The question here is at which pressure the volume per atom of Ru (hcp) reaches 13.18 Å³, within 0.01 Å³. We answer it with revTPSS calculations in VASP. For this question the available settings are 0, 2, 4 and 8 GPa. Intermediate values cannot be run.

The first run, at 0 GPa, gives 13.47 Å³. The result so far is too high, and pressure lowers the volume per atom. On that basis the search continues with 2 GPa, which returns 13.40 Å³.

A straight line through the last two runs reaches the target at about 8.3 GPa. The nearest available setting is 8 GPa, which gives 13.18 Å³. This meets the target of 13.18 Å³ within the tolerance, so no further runs are needed.